Search among 10 crystals of space group Pm-3n for one with a lattice parameter a of 5.198 Å, with a tolerance of 0.040 Å. The lattice parameter a of each candidate is calculated in turn, with SevenNet-0 in SevenNet. Candidates and their known mean atomic mass:

| candidate | mean atomic mass (u) |
|---|---|
| MgZr3 | 74.5 |
| Zr3Tl | 119.5 |
| V3Rh | 63.9 |
| Nb3Hg | 119.8 |
| Nb3Sb | 100.1 |
| V3Ge | 56.4 |
| Nb3Ga | 87.1 |
| V3Au | 87.4 |
| Nb3Os | 117.2 |
| V3Ga | 55.6 |

For crystals of space group Pm-3n, past results show a higher mean atomic mass usually together with a larger lattice parameter a. Candidates are picked accordingly. The search starts with Zr3Tl, whose lattice parameter a comes out at 5.690 Å. Above target, so the next pick is Nb3Ga, whose mean atomic mass, 87.1 u, is lower. Result: 5.196 Å. This is the crystal we were looking for, so the search stops here.